Band gap of AlGaO3 (R3c) as a function of share of Ga replaced by In

The question is what share of Ga replaced by In brings the band gap of AlGaO3 (R3c) to 3.43 eV, give or take 0.08 eV. It is settled by AM05 calculations in VASP 6.6.1. Before these calculations, each structure was relaxed using PBEsol. The available settings are 0, 25, 50, 75 and 100 %, and no others.

The first run, at 50 %, gives 3.13 eV. That is too low, and one run does not show which way to go. A second run at 0 % gives 4.00 eV. The last two runs, joined by a straight line, point to about 33 %. The run is made at 25 %, the nearest setting, and gives 3.49 eV. This is close enough, and the search ends.